We seek the pressure at which GaSb (zinc blende) has a Poisson's ratio of 0.3160 (tolerance 0.0040). The Poisson's ratio is calculated with PBEsol, using Quantum ESPRESSO. Only 0, 2, 4, 6 and 8 GPa may be used as settings for the runs.

The first run, at 0 GPa, gives 0.2496. Since the first run was already at an end of the range and came out too low, all remaining settings lie on one side. 4 GPa is next and gives 0.2963.

A straight line through the two latest results meets the target near 5.7 GPa, so the next run is at 6 GPa: 0.3143. The result agrees with the target of 0.3160 within the tolerance, so no further runs are needed.